The task is to find which of 15 films with (100) faces has a minimum direct gap of 2.16 eV, within 0.10 eV. The minimum direct gap is calculated for one candidate at a time, with r2SCAN+D3(BJ) in the unnamed code.

We begin from the mean nearest-neighbour distances obtained in earlier calculations, shown for each candidate in the table that follows.

```
candidate	crystal structure	film	mean nearest-neighbour distance (Å)
V2O5(100)	Pmmn	5.3 Å	1.6634
LaScO3(100)	Pnma	11.5 Å	2.1190
ZnCd2Se2S(100)	I-4m2	6.3 Å	2.4656
ZrHfO4(100)	Pmmn	8.9 Å	2.0537
BaBiClO2(100)	Cmcm	8.7 Å	2.4205
ZnO(100)	P4_2/mnm	11.0 Å	1.8967
SrO2(100)	Cmcm	5.2 Å	1.8201
Zn4CdTe4Se(100)	Imm2	8.6 Å	2.5417
SiO2(100)	rutile	8.4 Å	1.7248
La4S3N2(100)	Pnnm	6.8 Å	2.5149
SnO2(100)	rutile	9.7 Å	2.0255
AlGa2P3(100)	Imm2	11.7 Å	2.3321
Zn2GeSnAs4(100)	I-4	11.5 Å	2.4390
Ga2O3(100)	Pbcn	11.0 Å	1.9026
ScZrTaO6(100)	P4_2nm	4.8 Å	1.9150
```

Earlier results for films with (100) faces show that those with a larger mean nearest-neighbour distance mostly have a smaller minimum direct gap, and we use this to guide the choice of the next candidate.

We start with SnO2(100) and obtain a minimum direct gap of 2.29 eV. That is too high, so the next candidate should have a larger mean nearest-neighbour distance: ZrHfO4(100), with 2.0537 Å, which gives 3.64 eV. Contrary to the rule of thumb, ZrHfO4(100) takes us further from the target. The mean nearest-neighbour distance evidently does not decide everything, and we go on from here. Since the result is above the target, we turn to a crystal with a larger mean nearest-neighbour distance, namely BaBiClO2(100) (2.4205 Å). It gives 2.13 eV. We have therefore found the crystal in question and can stop here.